A crystal with the wanted minimum direct gap among crystals of 5 elements

Which of 8 crystals of 5 elements has a minimum direct gap of 2.2 eV, to within 0.1 eV? I answer it with LDA in SIESTA 5.4.2, one candidate after another.

From earlier calculations, the candidates have the following values of mean nearest-neighbour distance.

```
candidate             mean nearest-neighbour distance (Å)
Mg3Zn3TeSe3S2 (P31m)                                2.420
KBaZrNbO6 (F-43m)                                   2.170
NaIn2CuTe2Se2 (C2)                                  2.547
Mg2Cd2TeSeS2 (Amm2)                                 2.518
CsRbInAgCl6 (F-43m)                                 2.728
Li2ZnGeSe2S2 (Fmm2)                                 2.320
Rb2SrSnIBr5 (Pmmm)                                  3.084
Na6Cr2BrClO8 (P4mm)                                 2.004
```

Earlier results for crystals of 5 elements show that those with a larger mean nearest-neighbour distance mostly have a smaller minimum direct gap, and I use that to guide the choice. My first calculation is for Na6Cr2BrClO8 and gives 2.8 eV. Since the result lies above the target, I pick KBaZrNbO6, whose mean nearest-neighbour distance is larger at 2.170 Å. It gives 2.2 eV. It falls within the tolerance, so this crystal is the one, found after two runs.